To pin down the strain along [11-20] under uniaxial stress at which HfSe2 (CdI2 type) had a minimum direct gap of 1.533 eV, within 0.010 eV, a series of HLE17 runs was made in VASP. The atomic positions and cells came from an earlier relaxation with r2SCAN+D3(BJ). Only a fixed set of settings was available for the simulations: -2.4, -1.6, -0.8 and 0 %.

At 0 %, the starting point, the result was 1.599 eV.

The first run had used the setting at one end of the range, and its value came out too high. That left only settings on one side, so the next run used -0.8 %, which gave 1.538 eV.

The value was within the tolerance of the target, which ended the search after two runs.